At which strain along [110] under uniaxial stress does the density of Rh (fcc) reach 12.018 g/cm³, to within 0.009 g/cm³? We answer this with GFN1-xTB calculations in tblite. Keep in mind that runs can be done only at -1, 0, +1 and +2 %.

Starting at +2 %, we get 11.902 g/cm³. So far the result is too low, and stretching a crystal usually lowers its density. That points to +1 % as the next setting. It gives 11.944 g/cm³. A linear estimate from the last two runs puts the target near -0.8 %. We run at -1 %, the closest setting available, and get 12.036 g/cm³. The target lies between the results at -1 % and +1 %, so we try 0 %, which lies between them. It gives 11.989 g/cm³. Between -1 % and 0 % the result crosses the target of 12.018 g/cm³, yet neither setting is close enough. The best we can offer is -1 %, which gives 12.036 g/cm³. Interpolating linearly between the two gives an estimate of about -0.6 %.